Step by step: reaching a chosen mean nearest-neighbour distance in C (diamond) by changing the share of C replaced by Si

At which share of C replaced by Si does the mean nearest-neighbour distance of C (diamond) reach 2.14 Å, within 0.04 Å? We answer this with calculations using PBE in GPAW. Runs are available at 0, 25, 50, 87.5 and 100 % and at no other settings.

Starting at 0 %, the calculation returns 1.55 Å. The value from the first run, made at the end of the range, is too low. The remaining settings all lie on one side, so 50 % comes next. It yields 1.90 Å. A straight line through the last two runs reaches the target at about 84 %. The nearest available setting is 87.5 %, which gives 2.14 Å. We are now close enough to the target of 2.14 Å, and the search is complete after three runs.